Finding the share of S replaced by Se that gives SrS (rock salt) a chosen transverse speed of sound

The question is at which share of S replaced by Se the transverse speed of sound of SrS (rock salt) reaches 2.625 km/s. A tolerance of 0.030 km/s is allowed. Calculations with PBEsol in Quantum ESPRESSO answer it. The available settings are 0, 25, 50, 75 and 100 %. No others can be used.

At 0 %, the first run yields 3.044 km/s. An extreme setting was tried first. The value there is too high. Only one direction is left open. Setting 25 % is run next. It yields 2.884 km/s.

Draw a straight line through the last two points. It meets the target near 65 %. At 75 %, the closest setting, we get 2.619 km/s. This is within the tolerance. The search ends.